Goal: find the pressure at which InCu4Bi (P-6m2) has a volume per atom of 16.5 Å³, give or take 0.1 Å³. Method: PBE in GPAW 26.7.0. For this check, the available settings are 0, 4, 8 and 12 GPa, so the answer has to come from one of those.

First run at 0 GPa: 17.3 Å³.

Pressure lowers the volume per atom. Given that the value is too high, 4 GPa is the sensible next setting, and it gives 16.5 Å³. This one is inside the tolerance, and the search ends with two runs.